Problem: which of 8 crystals with the half-Heusler structure that contain gold has a minimum optical phonon frequency of 142.38 cm⁻¹, within 3.00 cm⁻¹? The minimum optical phonon frequency is calculated with PBEsol in SIESTA, one candidate at a time. The following table lists the volume per atom of each candidate, known from earlier calculations.

| candidate | volume per atom (Å³) |
|---|---|
| ZrAlAu | 20.426 |
| InCuAu | 19.884 |
| TiAlAu | 18.458 |
| TiInAu | 20.388 |
| ScAuSn | 22.180 |
| HfAlAu | 20.056 |
| InAuSn | 24.283 |
| CaAuBi | 27.384 |

The choice is guided by earlier results for crystals with the half-Heusler structure that contain gold: in these, a larger volume per atom mostly comes with a lower minimum optical phonon frequency. First candidate: ZrAlAu, with 198.19 cm⁻¹. Too high, so a larger volume per atom is chosen: InAuSn, at 24.283 Å³. Result: 118.78 cm⁻¹. A line through the last two points meets the target at a volume per atom of about 23.137 Å³. ScAuSn, with 22.180 Å³, lies closest and yields 161.21 cm⁻¹. The search ends without a match. From the results so far and the rule that guided the search, the wanted crystal should have a volume per atom between 22.180 Å³ and 24.283 Å³, but none of the untried candidates falls in that interval. The closest result was that of ScAuSn, at 161.21 cm⁻¹.